Among 13 crystals that contain cadmium, I searched for one with a transverse speed of sound of 2.478 km/s, within 0.030 km/s. The calculations used PBE in the unnamed code, one candidate per run. Here is the mean nearest-neighbour distance of each candidate, taken from earlier calculations.

\begin{tabular}{lr}
\hline
candidate & mean nearest-neighbour distance (Å) \\
\hline
MgZn2Cd2S5 (R3m) & 2.422 \\
CdSn3Te4 (Pm-3m) & 3.167 \\
CdF2 (fluorite) & 2.374 \\
MnCdTe2 (P4/mmm) & 2.982 \\
Zn2CdHgS4 (P3m1) & 2.415 \\
CdCu3SeS3 (Amm2) & 2.326 \\
Ba2Cd2BiAsF2 (P4mm) & 2.787 \\
MgCd2O3 (P3m1) & 2.102 \\
Mg2ZnCdO4 (Cm) & 2.016 \\
Be3Cd3Se5S (P3m1) & 2.345 \\
Ba2Cd2BiAsF2 (P2\_1/m) & 2.759 \\
ZnCd2Se2S (I-4m2) & 2.536 \\
MgZnCd2S2O2 (Amm2) & 2.145 \\
\hline
\end{tabular}

The choice was guided by earlier results for crystals that contain cadmium. In those, a larger mean nearest-neighbour distance mostly came with a lower transverse speed of sound.

The first candidate is CdCu3SeS3. Its transverse speed of sound comes out as 1.708 km/s. This falls short. Mg2ZnCdO4 has a smaller mean nearest-neighbour distance, 2.016 Å, so I tried it next. It gives 2.808 km/s. The linear estimate from the last two results points to a mean nearest-neighbour distance near 2.109 Å. The closest remaining candidate is MgCd2O3, with 2.102 Å. Its result is 2.110 km/s. The short answer is that the search found nothing. In total it took three runs. Based on what we computed and on the search rule, the mean nearest-neighbour distance we need lies between 2.016 Å and 2.102 Å. I went through the candidates we had not tried yet. None of them has a mean nearest-neighbour distance in that range. The best we got was 2.808 km/s, for Mg2ZnCdO4.